Screening of films with (100) faces that contain oxygen for a target ionisation energy

One of 11 films with (100) faces that contain oxygen is to be identified whose ionisation energy comes to 6.0 eV, within 0.2 eV. The candidates are calculated in turn with PBEsol in VASP 6.6.1.

The band gap of each candidate is known from earlier calculations and is listed in the following table.

| candidate | crystal structure | film | band gap (eV) |
|---|---|---|---|
| Na3VO4(100) | I-42m | 7.5 Å | 2.1 |
| Ga2O3(100) | C2/m | 11.9 Å | 2.2 |
| BaSrZrTiO6(100) | I-4 | 11.4 Å | 2.8 |
| TaNO(100) | C2/m | 18.6 Å | 2.1 |
| Al2In2S5O(100) | C2 | 9.1 Å | 1.0 |
| BaSrO4(100) | Pmn2_1 | 7.6 Å | 2.4 |
| HfTiO4(100) | C2/m | 15.0 Å | 2.0 |
| LuCrO3(100) | Pnma | 5.5 Å | 0.4 |
| CsAuO(100) | Cmcm | 8.7 Å | 1.1 |
| CsNa3O2(100) | C2/m | 6.7 Å | 1.0 |
| CdSO4(100) | Pmn2_1 | 13.0 Å | 3.0 |

Among films with (100) faces that contain oxygen, a larger band gap has mostly gone with a higher ionisation energy in earlier results, and the choice is made accordingly.

Ga2O3(100) is calculated first and gives 7.1 eV. The result exceeds the target. The next candidate is therefore HfTiO4(100), whose band gap is smaller at 2.0 eV. Its result is 6.1 eV. Since this crystal matches the target of 6.0 eV, the search concludes with it.